Among 8 bismuth-doped crystals that contain phosphorus, we look for a substitution energy of 2.87 eV, within 0.06 eV. One candidate at a time, PBEsol calculations in the unnamed plane-wave code give the substitution energy. Earlier calculations give the distance to the site's neighbours for every candidate, as the following table shows.

```
candidate,crystal structure,defect,mean distance to neighbours (Å)
MgGeP2,I-42d,"Bi-doped, cell of 40 atoms",2.753
ZrTiP2Cl2,–,"Bi-doped, sheet, cell of 36 atoms",2.934
Mg2Si2AsP3,C2,"Bi-doped, cell of 64 atoms",2.704
AlGa5As3P3,Pm,"Bi-doped, cell of 24 atoms",2.607
InP,zinc blende,"Bi-doped, cell of 32 atoms",2.748
Cs4CdAsP,R3m,"Bi-doped, cell of 28 atoms",2.639
MoP,WC type,"Bi-doped, cell of 36 atoms",2.647
Ga5As3P2,R3m,"Bi-doped, cell of 40 atoms",2.606
```

Earlier results for bismuth-doped crystals that contain phosphorus suggest a rule of thumb. If the distance to the site's neighbours is larger, the substitution energy is mostly higher as well, and this steers the search.

The first candidate is Bi-doped InP, and its substitution energy comes out as 1.68 eV. This is too low, so we move to a crystal with a larger distance to the site's neighbours: Bi-doped MgGeP2, with 2.753 Å. It gives 2.83 eV. This crystal matches the target of 2.87 eV, and the search ends.